## Search over share of N replaced by P for a set band gap in BN (Fmm2)

For BN (Fmm2), the question is which share of N replaced by P gives a band gap of 5.0 eV, to within 0.2 eV. It is answered with M06-SX calculations in VASP 6.6.1. All structures were relaxed with r2SCAN+rVV10 before these calculations. Calculations are restricted to 0, 25, 50, 75 and 100 %, with no values in between.

Starting at 100 % gives 0.6 eV.

Because the opening run sat at an extreme of the range and fell short, the search can move in one direction only. 75 % is next and yields 1.0 eV.

The direction is right, the step too small. A run further on, at 25 %, yields 2.5 eV.

Not yet far enough, so the search continues to 0 %, which gives 5.0 eV.

That meets the target of 5.0 eV within the tolerance, and the search stops after four runs.

Each run mentioned above appears in the following table, earliest first.

\begin{tabular}{lr}
\hline
share replaced (\%) & band gap (eV) \\
\hline
100 & 0.6 \\
75 & 1.0 \\
25 & 2.5 \\
0 & 5.0 \\
\hline
\end{tabular}